Search over biaxial strain in the (001) plane for the density of In2PO5 (P-1)

The aim was a density of 5.68 g/cm³ for In2PO5 (P-1), with a tolerance of 0.01 g/cm³, reached by varying the biaxial strain in the (001) plane. All runs were done in VASP at the PBEsol level. Runs were available for -1.5, -1, -0.5 and 0 %, and only for these.

The first run, at −1 %, gave 5.71 g/cm³. The result up to this point was too high, and stretching a crystal usually lowers its density. The search accordingly moved to −0.5 %, where the value was 5.67 g/cm³.

The result lay within the tolerance of the target, so no further runs were made. An interpolation between the runs placed exactly 5.68 g/cm³ near −0.625 %.